Which share of Pb replaced by Ba gives PbF2 (fluorite) the mean nearest-neighbour distance I want

Goal: a mean nearest-neighbour distance of 2.6079 Å for PbF2 (fluorite), within 0.0060 Å, by adjusting the share of Pb replaced by Ba. Calculations: PBEsol, Quantum ESPRESSO 7.5. The only settings available for runs are 0, 25, 50, 75 and 100 %.

At 0 % the result is 2.5510 Å. The next run uses 50 % and gives 2.5865 Å. I chose it because the first run, made at the extreme setting, gave a result that was too low, so only settings on one side were left.

From a linear estimate over the last two runs, the target should be near 80 %. The nearest setting I can use is 75 %: 2.6047 Å. 75 % gives 2.6047 Å, close enough to 2.6079 Å. Done after three runs.